Runs with PBE in GPAW 26.7.0 determine at which pressure the volume per atom of AlGaIn2S6 (P-6m2) comes to 21.10 Å³, within 0.02 Å³. Only the settings 0, 0.5, 1 and 1.5 GPa are accessible to the calculations.

Starting at 0 GPa, the result is 21.50 Å³. The result so far is too high. The search continues on the side indicated by the fact that pressure lowers the volume per atom, with 1 GPa giving 21.23 Å³. Fitting a straight line to the last two runs puts the target near 1.48 GPa. At 1.5 GPa, the nearest available setting, the result is 21.10 Å³. With the target of 21.10 Å³ met within tolerance, no further run is needed. The search took three runs.